Target for this search: a band gap of 1.243 eV, within 0.090 eV, among 16 crystals with the zinc-blende structure. Candidates are calculated in turn with PBEsol in FLEUR MaX-R8.1. Before these calculations, all structures were relaxed with PBE.

The mean atomic mass is already known for each candidate and is listed below.

```
candidate  mean atomic mass (u)
AgBr                       93.9
GaBi                      139.4
SiPb                      117.6
GeC                        42.3
TaGe                      126.8
AlSb                       74.4
SnC                        65.4
AlP                        29.0
SiGe                       50.4
MgO                        20.2
MnSi                       41.5
CdSe                       95.7
CuBr                       71.7
VSi                        39.5
ScN                        29.5
SiC                        20.0
```

Guiding the choice is a rule from earlier results for crystals with the zinc-blende structure: as mean atomic mass rises, band gap mostly falls.

The search begins with VSi, which gives 0.000 eV. The value lies below the target. A candidate with a lower mean atomic mass is needed. SiC, at 20.0 u, gives 1.255 eV. Here the result is within the tolerance around the target 1.243 eV, so this is the crystal sought.